## Finding the biaxial strain in the (001) plane that gives PtS (P4_2/mmc) a target minimum direct gap

I look for the biaxial strain in the (001) plane at which the minimum direct gap of PtS (P4_2/mmc) comes to 0.658 eV, within 0.010 eV, using r2SCAN+rVV10 in VASP 6.6.1. The available settings are -4.5, -3, -1.5 and 0 %, and I have no runs between them.

Starting at 0 %, I get 0.707 eV. At the extreme setting used first, the computed value is too high. The remaining settings lie on a single side, and -1.5 % is taken next. It gives 0.655 eV.

With this, the search is done. The result is within the tolerance, and it took two runs. Between the runs, interpolation gives about -1.41 % for exactly 0.658 eV.